### Selecting a crystal by shear modulus among crystals that contain carbon

Of 15 crystals that contain carbon, one with a shear modulus of 150.1 GPa, within 6.0 GPa, is sought. Each candidate is calculated in turn with PET-OMat-S in UPET 0.3.1. The table lists the formation energy of each candidate as obtained in earlier calculations.

```
candidate	formation energy (eV/atom)
Si7C (P-43m)	0.161
Ta3Nb3C5N (C2)	-0.341
Zr3Al2W3C4 (P3m1)	-0.452
CrMoC (I-4m2)	0.008
Ta4Nb3MoC6 (Pm)	-0.530
Ta2W3CN4 (Amm2)	-0.583
Hf2V4C5 (R-3m)	-0.569
TiNb2CN2 (P-6m2)	-0.961
Ge2Sn5C3 (Imm2)	0.614
TaNbWC3 (P3m1)	-0.306
WMoC (P2_12_12)	-0.124
Ni6Si2C (P-62m)	-0.285
Ta2W2CN3 (Imm2)	-0.667
TiNbSiC (R3m)	-0.590
HfTiCN (Pm)	-1.373
```

Trend for crystals that contain carbon from earlier results: higher formation energy, mostly lower shear modulus. The candidates are chosen accordingly.

1. For Ta2W2CN3, the first candidate, the shear modulus is 209.3 GPa.
2. Too high, so a crystal with a higher formation energy is next: WMoC, with formation energy −0.124 eV/atom. It gives 147.0 GPa.

The target is 150.1 GPa, and this crystal meets it. Total: two runs.